Using PBEsol in the unnamed code, we search for the strain along [100] under uniaxial stress at which InPb4Te5 (I4/mmm) has a volume per atom of 32.597 Å³, to within 0.020 Å³. Calculations are available only at -3, -2, -1 and 0 %.

The calculation at 0 %, the starting point, gives 32.696 Å³. The value so far is too high. Since stretching a crystal usually gives it more volume, the next run used -2 %, which gave 32.471 Å³. From the last two runs, a linear estimate puts the target at about -0.9 %. The closest available setting is -1 %, which gives 32.587 Å³. The result meets the target of 32.597 Å³ within the tolerance, ending the search after three runs.